The task is to find the pressure at which the density of Li2ScRhO4 (P-3m1) reaches 4.047 g/cm³, within 0.010 g/cm³. Calculations with PBEsol in VASP answer it. The search is limited to 0, 2.5, 5 and 7.5 GPa. Runs cannot be made at any other setting.

A first calculation at 0 GPa gives 3.906 g/cm³. The value so far is too low. It is known that pressure raises the density. The next setting is therefore 5 GPa. It gives 4.047 g/cm³. The result meets the target of 4.047 g/cm³ within the tolerance. The search stops after two runs.